Dependence of the in-plane stress of WSi2 (I4/mmm) on biaxial strain in the (110) plane

Calculations with PBEsol, carried out in VASP 6.6.1, are used to find the biaxial strain in the (110) plane that brings the in-plane stress of WSi2 (I4/mmm) to 12.26 GPa, within 1.00 GPa. Runs exist for -3, -1.5, +1.5 and +3 % only.

The first run, at -3 %, gives -21.39 GPa.

So far the result is too low, and more stretching needs more tensile stress. The search therefore moves to +1.5 %, which gives 8.26 GPa.

The last step went the right way but not far enough, so the next run goes further, to +3 %. It gives 15.08 GPa.

The search ends without a match. The target of 12.26 GPa falls between the results for +1.5 % and +3 %, two neighbouring settings, and neither is within the tolerance. +3 % is closer, with 15.08 GPa, and a straight line between the results meets the target at about +2.4 %.